This search concerns Zn4TeSe2S (Pm): which biaxial strain in the (010) plane gives a band gap of 1.224 eV, within 0.020 eV? Each run is an rSCAN calculation in GPAW. Structural relaxation was done beforehand, with PBEsol. Only the settings -1.5, -0.75, 0, +0.75 and +1.5 % are available, so the search is limited to these values.

At 0 %, the first result is 1.308 eV. That is too high. One run does not show which way to go, so a second run follows at -1.5 %. It gives 1.458 eV. Following a straight line through the two latest results, the target should lie near +0.84 %. The run at +0.75 %, the nearest setting, gives 1.212 eV. The result matches the target within the tolerance, so we stop here.